Target: lattice parameter c of Ga3InSeS3 (P3m1) equal to 15.87 Å, within 0.01 Å. The share of Se replaced by Te needed is found from PBE+D3(BJ) calculations in the unnamed plane-wave code. Calculations can be carried out at 0, 33.3, 66.7 and 100 % and at no other settings.

A first run at 33.3 % gives 15.97 Å. This is too high. The direction is not known from one run, so a second run is made at 100 %. It gives 16.02 Å. Moving the other way, to 0 %, a value of 15.87 Å is obtained. The value is within the tolerance, and the search was stopped here, after three runs.